This search concerns WMoS4 (single layer) and its band gap. The target is 1.73 eV, with a tolerance of 0.02 eV. The setting to vary is the biaxial strain in its plane, and the runs use PBEsol in GPAW 26.7.0. We can run calculations at the following settings only: 0, +0.75, +1.5 and +2.25 %.

We begin with a run at 0 %. This gives 1.81 eV. With the starting setting at the edge of what is available and its result above the target, the search can only proceed in one direction. It moves to +1.5 %, where the calculation returns 1.56 eV.

A straight line through the two latest runs suggests about +0.48 %. The run is made at +0.75 %, the closest available setting. It gives 1.73 eV. This value is close enough to 1.73 eV. The search ends after three runs.

The runs described above are summarized in the next table. Their order is the order in which they were made.

| strain (%) | band gap (eV) |
|---|---|
| 0 | 1.81 |
| 1.5 | 1.56 |
| 0.75 | 1.73 |